A screen of crystals that contain boron for a given Young's modulus

We look for a Young's modulus of 237.25 GPa, within 20.00 GPa, among 12 crystals that contain boron. Each candidate is calculated separately. The method is PET-MAD-S 1.6, the program UPET 0.3.1. The formation energy of every candidate is known from earlier calculations. Here they are.

```
candidate	structure	formation energy (eV/atom)
In3BAs2P2	Cm	-0.1281
WMoB8	C2/m	-0.1894
InB3Sb4	Pm	0.4071
W3Mo3B2P2	Amm2	-0.2288
GePbB12	P4/mmm	0.2210
AlInB6As4P4	P1	-0.0842
GaBBi2	P3m1	0.5100
B2PN	Ima2	-0.3405
Al3InB2N6	P3m1	-0.8570
LaYB4C4	P4/m	-0.5618
GaB4N5	R3m	-0.9357
InB2P3	R3	-0.0156
```

The formation energy helps us here. In earlier results for crystals that contain boron, crystals with a higher formation energy mostly had a lower Young's modulus.

We begin with InB3Sb4 and obtain 112.92 GPa. This lies below the target. So we move to a lower formation energy. GePbB12 has 0.2210 eV/atom and gives 142.95 GPa. A linear estimate through the two most recent results gives a formation energy of about -0.3634 eV/atom. Of the candidates still available, B2PN lies nearest at -0.3405 eV/atom, and its result is 377.39 GPa. Linear estimate puts the formation energy at about -0.0049 eV/atom, so InB2P3 (-0.0156 eV/atom) is next. It gives 141.79 GPa. The straight line through the last two results reaches the target at a formation energy of about -0.1472 eV/atom, and In3BAs2P2 (-0.1281 eV/atom) is closest among those left. It gives 73.61 GPa. The rule of thumb did not work for In3BAs2P2. Its result lies further from the target. The formation energy is only part of the story. We go on. To raise the result, the next candidate needed a lower formation energy. W3Mo3B2P2, with -0.2288 eV/atom, gave 236.58 GPa. It is within the tolerance, so the search ends with this crystal.